### Finding the right biaxial strain in the (001) plane for a chosen density in HfTiN2 (Pmmn)

The goal is a density of 10.19 g/cm³ for HfTiN2 (Pmmn), give or take 0.02 g/cm³. The question is what biaxial strain in the (001) plane gets there. We use r2SCAN calculations in the unnamed code to find out. Runs were possible at a fixed set of settings only. These were -3, -2, -1 and 0 %.

The first run is at -1 %. It gives 10.05 g/cm³.

The current value is too low. Here the physics helps, since stretching a crystal usually lowers its density. The next setting is therefore -2 %. It gives 10.18 g/cm³. The value is within the tolerance. No further runs are needed.